## Searching crystals that contain manganese for a wanted density

Here the search runs over crystals, not settings: 9 crystals that contain manganese, each calculated in turn with PBEsol in VASP 6.6.1, until one has a density of 6.635 g/cm³ within 0.100 g/cm³.

We already have the mean atomic mass for all of them, as listed below.

| candidate | structure | mean atomic mass (u) |
|---|---|---|
| MnCoNi2 | C2/m | 57.81 |
| NaMnH3 | cubic perovskite | 16.19 |
| BaSrMnWO6 | F-43m | 55.97 |
| MnNiSn | P6_3/mmc | 77.45 |
| MnCoCuPt | Pmmm | 93.12 |
| MnCd3O4 | Pm-3m | 57.02 |
| La2MgMnO6 | R-3 | 45.31 |
| Mn3Zn4Pt | Cmmm | 77.68 |
| Mn2AlCo4Ge | P4/nmm | 55.65 |

In earlier results for crystals that contain manganese, the density mostly rises with the mean atomic mass, so a higher mean atomic mass points to a higher density. This guides our choice.

Candidate one is MnCd3O4, and its density is 7.564 g/cm³. Too high. We pick a crystal with a lower mean atomic mass, La2MgMnO6 (45.31 u), and get 6.573 g/cm³. This crystal meets the target within the tolerance, and the search ends after two runs.